### Heat capacity at 300 K of InP (zinc blende) as a function of share of P replaced by Sb

The share of P replaced by Sb at which the heat capacity at 300 K of InP (zinc blende) equals 23.9 J/(K·mol of atoms), to within 0.1 J/(K·mol of atoms), is found by calculations in VASP with PBEsol. The calculations are restricted to the settings 0, 25, 50, 75 and 100 %.

At 25 %, the first run yields 23.2 J/(K·mol of atoms). Too low. To find the direction, a second run follows at 50 %, with the result 23.6 J/(K·mol of atoms).

A line through the last two points meets the target at about 69 %. The run at 75 %, the nearest setting, yields 23.9 J/(K·mol of atoms). The tolerance is met, so no further run is needed.